For GeSiC2 (R3m), the volume per atom is to be brought to 12.112 Å³, within 0.030 Å³, by choice of biaxial strain in the (0001) plane. Each run is a calculation with SCAN in GPAW. Admissible settings: 0, +0.8, +1.6 and +2.4 %. No intermediate values can be computed.

The search begins at 0 %, where the value is 11.611 Å³. The value so far is too low. Since stretching a crystal usually gives it more volume, the next run uses +0.8 %. It gives 11.782 Å³. Fitting a straight line to the last two runs gives roughly +2.34 %. The closest setting is +2.4 %, where the value is 12.128 Å³. This meets the target 12.112 Å³ within the tolerance. The search ends, having taken three runs.